Searching crystals of three elements for a target maximum zone-centre phonon frequency without LO shift

This search covers 12 crystals of three elements. The goal is a maximum zone-centre phonon frequency without LO shift of 514 cm⁻¹ within 20 cm⁻¹, and we calculate candidates one at a time using PBEsol in VASP 6.6.1. We already have the mean nearest-neighbour distance for all candidates from earlier calculations. Here they are:

```
candidate,mean nearest-neighbour distance (Å)
ZnBe3Se4 (R3m),2.24
SiGe2Pb (Pmm2),2.51
MgNiP (half-Heusler),2.40
AlInBi2 (P-4m2),2.80
Al2BiAs (P3m1),2.54
Zn3CdS4 (P3m1),2.34
Si3PbC4 (Cm),1.93
In4AsP3 (Cm),2.55
NbCo4Mo (F-43m),2.46
WMoO6 (Cmm2),1.78
LaTlS2 (R-3m),2.96
Y2ScN3 (Immm),2.33
```

In earlier results for crystals of three elements, the ones whose mean nearest-neighbour distance is larger mostly have a maximum zone-centre phonon frequency without LO shift that is lower, so the mean nearest-neighbour distance is a useful guide here. Our first calculation is for WMoO6 and gives 1016 cm⁻¹. The result is too high, so the next mean nearest-neighbour distance should be larger. NbCo4Mo has 2.46 Å. It gives 391 cm⁻¹. From a straight line through the last two results, the target lies at a mean nearest-neighbour distance of about 2.33 Å. The best match left is Y2ScN3, with 2.33 Å, and it gives 528 cm⁻¹. This crystal meets the requirement, which finishes the search after three runs.